# Band gap among crystals that contain zinc

The question addressed here is which of 13 crystals that contain zinc has a band gap of 2.97 eV, within 0.10 eV. The band gap is calculated for one candidate at a time with PBEsol in Quantum ESPRESSO. Structural relaxation preceded these calculations and was performed with PBE. For all candidates, the mean atomic mass is available beforehand and appears in the table that follows.

| candidate | mean atomic mass (u) |
|---|---|
| Nb4ZnPbC2 (P-6m2) | 83.5 |
| Zn2P2O7 (C2/m) | 27.7 |
| Zn3Hg3TeSe3S2 (P31m) | 102.2 |
| ZnCd3Te2S2 (Pm) | 90.2 |
| Zn2CdSeS2 (I-4m2) | 64.4 |
| Zn2BeTeS2 (Imm2) | 55.2 |
| InGaZnO4 (R3m) | 44.8 |
| MgZnIn4O8 (F-43m) | 48.4 |
| V2Zn2O7 (C2/m) | 31.3 |
| ZnCd3Se2S2 (Pm) | 78.1 |
| Mg3ZnO4 (C2/m) | 25.3 |
| ZnGeO3 (R-3) | 37.2 |
| ZnHgTeS (R3m) | 106.4 |

For crystals that contain zinc, the band gap has been found in most cases to decrease as the mean atomic mass increases, which informs the selection of the next candidate.

The search begins with Zn2BeTeS2, for which the calculation gives 1.19 eV. The value lies below the target. The next candidate is therefore Mg3ZnO4, with a lower mean atomic mass of 25.3 u, and its calculation yields 3.01 eV. This crystal thus satisfies the condition of the search, which ends here.